There are 12 crystals of space group Imm2 to choose from, and the one wanted has a volume per atom of 25.6 Å³, to within 0.8 Å³. Its volume per atom is found by calculations with PBEsol in the unnamed plane-wave code, done for one candidate after another.

The table below lists the known mean atomic mass for each of the candidates.

| candidate | mean atomic mass (u) |
|---|---|
| Ti3Al3CoIr2Ru3 | 81 |
| GaIn4Bi2P3 | 104 |
| ZrHfTiN3 | 60 |
| ZrNb2Ru2N5 | 55 |
| In5Sb2As3 | 104 |
| Hg3TeSeS | 140 |
| Si5Ge3Sn2 | 60 |
| HfTaMoC3 | 82 |
| Cd2HgTe3 | 135 |
| W4Si7Ge | 84 |
| ZrHfGa2P4F2 | 57 |
| Zn3Te2Se | 88 |

The choice of candidates was guided by a trend seen in earlier results for crystals of space group Imm2: those with a higher mean atomic mass mostly have a larger volume per atom.

For the first candidate, Si5Ge3Sn2, the calculated volume per atom is 23.4 Å³. The result lies below the target, so Ti3Al3CoIr2Ru3 is tried next, as its mean atomic mass is higher (81 u). It gives 13.4 Å³. The result for Ti3Al3CoIr2Ru3 moved away from the target, against the rule of thumb, so the mean atomic mass is not all that counts. The search goes on from here. Since the result is below the target, a crystal with a higher mean atomic mass is chosen next. This is GaIn4Bi2P3, whose mean atomic mass is 104 u, and it gives 28.8 Å³. The value is too high. The next choice is therefore Zn3Te2Se, which has a lower mean atomic mass of 88 u, and its result is 26.0 Å³. This matches the target of 25.6 Å³ within the tolerance, so the search among the crystals ends here.